The aim is to find the biaxial strain in the (001) plane at which ZnCdPb6Se8 (P2/m) has a minimum direct gap of 0.598 eV, to within 0.010 eV. I use RPBE in SIESTA 5.4.2. The crystal structures were relaxed beforehand with PBE. Runs are available at -3, -1.5, 0, +1.5 and +3 % and at no other settings.

I start at 0 % and obtain 0.646 eV. This is too high. A single run does not tell me the direction, so I add a run at +1.5 % and get 0.724 eV.

Fitting a straight line to the last two runs, I expect the target near −0.9 %. The run at −1.5 %, the nearest option, gives 0.645 eV. Drawing a straight line through the last two results puts the target near −3.3 %. At −3 %, the nearest setting, I obtain 0.603 eV. The value is close enough to 0.598 eV, so I end the search after four runs.

Table of runs, in order of execution:

```
strain (%)  minimum direct gap (eV)
0                             0.646
1.5                           0.724
−1.5                          0.645
−3                            0.603
```